Using HSE06@PBE in GPAW 26.7.0, we calculate the ionisation energy of 9 films that contain zinc, one at a time, until we find one at 8.5 eV within 0.1 eV. The crystal structures had been relaxed beforehand with PBE.

Here are the values of band gap for the candidates, known from earlier calculations.

| candidate | crystal structure | film | band gap (eV) |
|---|---|---|---|
| YZnAsO(100) | P4/nmm | 7.9 Å | 1.60 |
| Mg2Zn2ClF7(100) | – | 13 Å, Cl at the surface | 2.82 |
| Zn2CdTe3(11-20) | P3m1 | 4.5 Å | 2.90 |
| Mg2ZnSi3N6(010) | Cm | 9.2 Å | 2.69 |
| Zn2SeS(10-10) | P6_3mc | 6.8 Å | 2.76 |
| CdZnS2(11-20) | P3m1 | 6.0 Å | 3.20 |
| Mg2ZnO3(001) | Immm | 9.1 Å | 2.98 |
| ZnSiO3(100) | C2/m | 5.9 Å | 4.90 |
| MgZnCdO3(11-20) | P3m1 | 10.1 Å | 2.47 |

For films that contain zinc, earlier results point to a simple trend: the band gap and the ionisation energy tend to rise together, so a larger band gap mostly means a higher ionisation energy. That trend guides our choice.

First up is YZnAsO(100). Its ionisation energy is 4.1 eV.

The value lies below the target, so we turn to ZnSiO3(100), whose band gap of 4.90 eV is larger. It comes out at 8.6 eV.

So this crystal is the one we were searching for, and we can stop here.